The aim is to find the biaxial strain in the (001) plane at which ZrHfCl8 (P2) has a density of 3.27 g/cm³, within 0.01 g/cm³. The density is calculated with PBE+D3(BJ) in VASP. Runs are possible only at the following settings: -0.75, 0, +0.75 and +1.5 %.

The first run, at 0 %, gives 3.35 g/cm³.

The current value is too high. Since stretching a crystal usually lowers its density, the next run moves to +0.75 %, which gives 3.31 g/cm³.

The last two runs define a straight line that meets the target at about +1.50 %. At +1.5 %, the nearest setting available, the result is 3.27 g/cm³.

The value is within the tolerance. The search ends.